At which biaxial strain in the (010) plane does the minimum direct gap of Ba2YGaS5 (Cmc2_1) come to 1.57 eV, within 0.01 eV? Calculations with PBEsol, run in GPAW, are used to answer this. The available settings are limited to -1.5, -1, -0.5 and 0 %.

The search begins at −1 %, which gives 1.65 eV. Too high. Since one run does not show which way to go, −1.5 % is tried next and gives 1.67 eV. Wrong direction. The next run is made at −0.5 %, on the opposite side, and gives 1.62 eV. The direction was right, the step too short. The next run, at 0 %, gives 1.57 eV. With this, the target of 1.57 eV is matched within the tolerance. The search ends here.